# Searching among crystals that contain nickel for a target longitudinal speed of sound

Among 13 crystals that contain nickel, we search for one with a longitudinal speed of sound of 5.838 km/s within 0.100 km/s, calculating each candidate separately with PET-OMat-S in UPET. Earlier calculations give the following values of mean nearest-neighbour distance for the candidates.

```
candidate    structure  mean nearest-neighbour distance (Å)
Al9CoNi5            R3                                2.433
MnNi2Pt3          P2/m                                2.635
Al5NiRh4          P4/m                                2.561
Mg2ZnCd2Ni        F222                                2.672
Al2In7Ni6           R3                                2.553
MnFe2Ni8Pd        P4mm                                2.505
Fe3NiO4          Pm-3m                                2.179
Li4Cr3NiO8        R-3m                                2.046
NiRu2Mo          P-6m2                                2.616
V2NiPtSi2          R3m                                2.384
VCoNiSi3           R3m                                2.331
La2Ni4SiGe3       Amm2                                2.516
FeCoNi2B4         Pmm2                                1.952
```

The next candidate was chosen using a trend from earlier results for crystals that contain nickel: a larger mean nearest-neighbour distance mostly goes with a lower longitudinal speed of sound. For the first candidate, Li4Cr3NiO8, the result is 6.840 km/s. Because this is too high, we move to a larger mean nearest-neighbour distance and calculate Fe3NiO4, whose mean nearest-neighbour distance is 2.179 Å. This gives 5.869 km/s. The search stopped here, since this crystal gives the required value within the tolerance.